Which of these 15 crystals that contain indium has a Young's modulus of 335.58 GPa, within 10.00 GPa? The Young's modulus is calculated with r2SCAN+D3(BJ) in the unnamed plane-wave code, one candidate at a time.

Here is the formation energy for each candidate, taken from earlier calculations.

```
candidate	formation energy (eV/atom)
YInO3 (R32)	-2.8466
Sc3Ga2InN6 (R3)	-1.1903
Al3Ga2InP6 (P31m)	-0.5864
Sc2AlInN4 (Cm)	-1.4043
ScInCu2O4 (P-3m1)	-1.9644
In4Se3S (P3m1)	-0.6853
YSc2InN4 (P2/m)	-1.6006
Sc3In2N5 (I4/mmm)	-1.3433
Al2Ga3InN6 (C2/m)	-0.5427
In2TeSe (R3m)	-0.5395
ScInN2 (R-3m)	-1.1084
In2AsP (R3m)	-0.3586
GaInGe2Te6 (P312)	-0.2095
In4AsP3 (Cm)	-0.3626
ZnGaIn3CdO8 (R3m)	-1.7785
```

Since earlier results for crystals that contain indium show a higher formation energy mostly going with a lower Young's modulus, the search follows that pattern when choosing candidates.

1. A first calculation for Sc2AlInN4 gives a Young's modulus of 354.70 GPa.
2. That is too high, so next comes a crystal with a higher formation energy: Sc3In2N5, at -1.3433 eV/atom. It gives 340.86 GPa.

This is the crystal the search was after, found after two runs.